The following question is considered: at which thickness of a film with (010) faces is a mean nearest-neighbour distance of 1.9154 Å obtained for CaAl2O4 (P2_1/m), within 0.0009 Å? It is answered by calculations with HSE06 in VASP. The settings open to calculation are restricted to 3.8, 5.7, 7.5 and 9.4 Å.

The starting point is 9.4 Å, for which 1.9329 Å is found.

A value that is too high was obtained in the first run, which used the end point of the range of settings. The remaining settings all lie on one side of it, and 7.5 Å is taken next. It gives 1.9288 Å.

The change was in the right sense but insufficient. A run further on, at 5.7 Å, follows and yields 1.9243 Å.

The direction of the last step was correct, but its size was too small. At 3.8 Å, further along, 1.9153 Å is obtained.

With this result the target of 1.9154 Å is reached within the tolerance, and the search is ended.